This section identifies which of 10 crystals of space group P-4m2 reaches a band gap of 2.27 eV to within 0.20 eV. Each candidate is calculated in turn with HSE06@PBE in GPAW. The calculations start from structures previously relaxed with PBEsol. The mean atomic mass, known beforehand for all candidates, is given in the table below.

| candidate | mean atomic mass (u) |
|---|---|
| In6AsP5 | 77 |
| Si3GeO8 | 24 |
| GaAl3N4 | 26 |
| ZnBeTe2 | 82 |
| GeSnC2 | 54 |
| InAlSb2 | 96 |
| Li12WMoN8 | 22 |
| Cd4Te3Se | 114 |
| HfSiO4 | 45 |
| ZrHfN2F2 | 56 |

Among crystals of space group P-4m2, a higher mean atomic mass mostly goes with a smaller band gap, according to earlier results. The search uses this trend.

The calculation begins with ZrHfN2F2 and yields 5.10 eV. Being above the target, the result calls for a higher mean atomic mass. The next candidate, InAlSb2 at 96 u, gives 1.21 eV. Drawing a straight line through the last two points gives a mean atomic mass of about 85 u for the target. ZnBeTe2, with 82 u, is the nearest of those left and gives 2.40 eV. This crystal meets the target, and no further candidates are examined.